Goal: pick, from 10 crystals that contain zinc, a crystal with a minimum direct gap of 0.68 eV within 0.10 eV. The minimum direct gap comes from PBEsol runs in Quantum ESPRESSO, one candidate at a time. These calculations use structures previously relaxed with LDA. We have the mean atomic mass for all candidates in advance, as listed here.

| candidate | structure | mean atomic mass (u) |
|---|---|---|
| Sc2ZnSe2S2 | Cmm2 | 53.9 |
| ZnCd2SeS2 | Cm | 72.2 |
| MgZnO2 | P4/mmm | 30.4 |
| ZnIn2Se2S2 | Cmm2 | 73.9 |
| Mg2ZnO3 | P-3m1 | 27.0 |
| Mg3ZnSe4 | P3m1 | 56.8 |
| ZnCd3S4 | P-43m | 66.4 |
| ZnO | P4_2/mnm | 40.7 |
| ZnCd2Te2S | Imm2 | 96.2 |
| ZnS | zinc blende | 48.7 |

Earlier results for crystals that contain zinc show that a higher mean atomic mass mostly goes with a smaller minimum direct gap. This guides the choice of the next candidate. First, ZnS yields 2.21 eV. The result exceeds the target. We move to a higher mean atomic mass and take ZnIn2Se2S2 (73.9 u), which yields 1.02 eV. Above target. Next comes ZnCd2Te2S, with a higher mean atomic mass (96.2 u), and the result is 0.65 eV. This crystal satisfies the target of 0.68 eV within the tolerance, and the search closes after three runs.